**Choosing among films with (0001) faces to match a set electron affinity**

Which of 11 films with (0001) faces has an electron affinity of 3.711 eV, to within 0.090 eV? Calculations with PBEsol in GPAW, one candidate at a time, answer this. The geometries used here come from an earlier relaxation with PBE. Earlier calculations give the following band gaps for the candidates.

\begin{tabular}{lrrr}
\hline
candidate & crystal structure & film & band gap (eV) \\
\hline
Si2SO3(0001) & – & 7 Å, S at the surface & 2.764 \\
SrZnCdP2(0001) & – & 15 Å, Zn at the surface & 0.414 \\
Ge4H(0001) & – & 13 Å, H-capped, H at the surface & 0.148 \\
Si(0001) & P6\_3/mmc & 15.9 Å, H-capped & 0.666 \\
Al2O3(0001) & R-3c & 8.7 Å & 4.750 \\
SrMgCdP2(0001) & – & 15 Å, Mg at the surface & 1.017 \\
SiSn(0001) & P-6m2 & 7.0 Å, H-capped & 0.368 \\
SrCdPbP2(0001) & – & 15 Å, Pb at the surface & 0.328 \\
Si2SeO3(0001) & – & 7 Å, Se at the surface & 2.299 \\
AlGaO3(0001) & R-3 & 8.9 Å & 3.481 \\
MgGeO3(0001) & R-3 & 13.9 Å & 3.614 \\
\hline
\end{tabular}

In earlier work on films with (0001) faces, the electron affinity has generally been smaller where the band gap is larger, so we pick candidates with that in mind.

A first calculation, for MgGeO3(0001), yields an electron affinity of 2.215 eV.

Since the value is too low, a crystal with a smaller band gap comes next. That is SrMgCdP2(0001), at 1.017 eV, and it yields 2.847 eV.

This is below the target, so we move to a crystal with a smaller band gap, namely Ge4H(0001) (0.148 eV), which gives 4.037 eV.

The last two results, taken on a straight line, reach the target at a band gap of approximately 0.386 eV. The candidate closest to this value is SiSn(0001) (0.368 eV), for which the result is 4.172 eV.

Against the rule of thumb, SiSn(0001) ends up further from the target. The band gap is therefore only part of the picture, and the search continues. Since the value is too high, a crystal with a larger band gap comes next. That is Si(0001), at 0.666 eV, and it yields 3.694 eV.

This is the crystal we were looking for, so the search ends here.